### Determination of the pressure that sets the lattice parameter c of SiSnSbN (P3m1)

This section determines the pressure for which SiSnSbN (P3m1) has a lattice parameter c of 7.779 Å, with a tolerance of 0.020 Å. The calculations were done with VASP 6.6.1 at the rev-vdW-DF2 level. Only the settings 0, 2, 4 and 6 GPa can be run.

The first run, at 0 GPa, gives 8.150 Å. The current result is too high. Since pressure usually shortens the lattice parameters, the next run uses 4 GPa, on the side this indicates. It gives 7.768 Å. This meets the target of 7.779 Å within the tolerance, and the search stops here. Interpolated between the calculated settings, the point at which the value equals 7.779 Å lies at about 3.88 GPa.